Our task concerns In4Sb3As (Amm2). We look for the share of Sb replaced by P at which its maximum zone-centre vibration frequency is 301.6 cm⁻¹, within 6.0 cm⁻¹. The calculations use PBE and run in VASP. Only the following settings can be chosen for a run: 0, 33.3, 66.7 and 100 %.

We begin at 66.7 %. The first run gives 282.9 cm⁻¹. We are too low. A single run cannot show the right direction. The second run, at 33.3 %, gives 273.8 cm⁻¹. This step made things worse. We try the opposite side instead, at 100 %. There we obtain 303.4 cm⁻¹. This value lies within the tolerance. The search ends after three runs.